The question addressed by these r2SCAN calculations in VASP is at which share of Zr replaced by Ta the density of states near the Fermi level of Zr6NiGe2 (P-62m) equals 0.651 states/eV per atom, within a tolerance of 0.030 states/eV per atom. Only the settings 0, 33.3, 50 and 83.3 % were available for the runs.

At 0 %, the first calculation gives a value of 1.015 states/eV per atom. The opening run sat at one end of the available settings, and the value it produced was too high. The remaining candidates all lie on one side, so 50 % comes next. Its result is 0.556 states/eV per atom. From the last two runs, a linear estimate puts the target at about 40 %. The closest setting available is 33.3 %, and there the result is 0.670 states/eV per atom. This is within the tolerance of the target, so the search ends here.